At what pressure does the Fermi velocity of TaPtIrW (Pmm2) come to 4.442 ×10⁵ m/s, within 0.010 ×10⁵ m/s? The runs below, done with PBEsol in VASP, answer this. Keep in mind that we can run it at 0, 4, 8 and 12 GPa, and at no other setting.

I started at 12 GPa, which gave 4.511 ×10⁵ m/s.

Next comes 4 GPa, with a result of 4.358 ×10⁵ m/s. The reason for this choice is that the first run, at an end of the available settings, gave a value that was too high, which leaves only one side open.

A straight line through the last two runs reaches the target at about 8.4 GPa. The nearest setting available is 8 GPa, which gave 4.436 ×10⁵ m/s.

This result is close enough to 4.442 ×10⁵ m/s, so no further runs are needed. The search took three runs in total.

The runs described so far are listed below in the order they were made.

| pressure (GPa) | mean Fermi velocity (×10⁵ m/s) |
|---|---|
| 12 | 4.511 |
| 4 | 4.358 |
| 8 | 4.436 |